**Search among films with (010) faces for a wanted surface energy**

Using LAMMPS 22 Jul 2025 with rigid-ion Morse, the surface energy was computed candidate by candidate to find which of 12 films with (010) faces comes to 1.72 J/m² within 0.03 J/m².

Each candidate's mean nearest-neighbour distance has been obtained in earlier calculations. The values are summarised in the following table.

```
candidate       crystal structure    film  mean nearest-neighbour distance (Å)
Mg4ZnO5(010)                 Immm   6.3 Å                                2.104
SrFeCuO3(010)                Amm2   7.9 Å                                1.945
Mg2SiO4(010)                 Pbam   8.8 Å                                1.839
Mg5ZnO6(010)                 Cmmm   6.3 Å                                2.105
Mg2ZnO3(010)                 Immm   4.2 Å                                2.098
CaSc2ZrO6(010)             P2_1/c   7.7 Å                                2.059
Sc2TiSiO7(010)                 Cm  13.1 Å                                1.754
TiGeO4(010)                  Cmmm  13.0 Å                                1.865
MgZnO2(010)                  Cmmm  11.7 Å                                1.920
Si3GeO8(010)                 Cmmm   9.1 Å                                1.747
TiSiO4(010)                  Cmmm   6.2 Å                                1.770
Mg2SnO4(010)                 Pbam  14.7 Å                                1.987
```

Earlier results for films with (010) faces show that those with a larger mean nearest-neighbour distance mostly have a lower surface energy. This trend guided the choice of candidates. The search opens with SrFeCuO3(010), whose surface energy comes out at 1.39 J/m². Since the value falls short, a candidate with a smaller mean nearest-neighbour distance comes next. That is TiGeO4(010) (1.865 Å), which gives 1.71 J/m². The search thus ends with this crystal, which meets the target within the tolerance.